This entry identifies which of 9 crystals of space group P4/mmm that contain silver has a Grüneisen parameter of 1.596, within 0.030. It calculates the Grüneisen parameter for one candidate at a time with PBEsol in Quantum ESPRESSO. For each candidate, the bulk modulus is already known from earlier calculations:

```
candidate  bulk modulus (GPa)
AgPd                      159
NaAgCl2                    41
SrAg                       33
Mg2AgAu                    84
AgPt                      192
AgAu                      148
AlAg                      104
SrAgO2                    107
Ag2BrCl                    54
```

Earlier results for crystals of space group P4/mmm that contain silver show that those with a higher bulk modulus mostly have a larger Grüneisen parameter. This guides the choice of candidates. The search starts with AgPd, whose Grüneisen parameter comes out at 2.315. That is too high, so the next candidate has a lower bulk modulus: NaAgCl2, with a bulk modulus of 41 GPa. It gives 2.249. The result exceeds the target. The search moves to a lower bulk modulus and takes SrAg (33 GPa), which gives 1.587. The search ends here, after three runs, with this crystal as the answer.